# Which pressure brings the lattice parameter c of Ga3AlN4 (P3m1) to a set value

The task is to find the pressure at which the lattice parameter c of Ga3AlN4 (P3m1) reaches 10.488 Å, within 0.020 Å. We answer it with PBE calculations in GPAW 26.7.0. Here the available settings are 0, 5, 10 and 20 GPa, and results exist for no others.

At 10 GPa, the first run gives a value of 10.306 Å. As the value we have is too low, we use the fact that pressure usually shortens the lattice parameters to decide where to go next. This points to 0 GPa, for which the calculation gives 10.475 Å. With this result inside the tolerance, the search is finished.